**Na6AsPO8 (P23): mean nearest-neighbour distance against pressure**

Runs with PET-OMat-S in UPET are used to find the pressure at which Na6AsPO8 (P23) reaches a mean nearest-neighbour distance of 1.8556 Å. A deviation of up to 0.0020 Å is accepted. Calculations can be done for 0, 2.5, 5 and 7.5 GPa and for no other setting.

The search begins with a run at 0 GPa, which gives 1.9058 Å. The current value is too high. The next setting follows from physics, because pressure usually brings the atoms closer together. We choose 5 GPa. It yields 1.8705 Å. By a linear estimate, the target lies at about 7.1 GPa. The next run is at 7.5 GPa, the nearest available setting. It yields 1.8567 Å. This falls within the tolerance of the target value, 1.8556 Å. The search ends after three runs.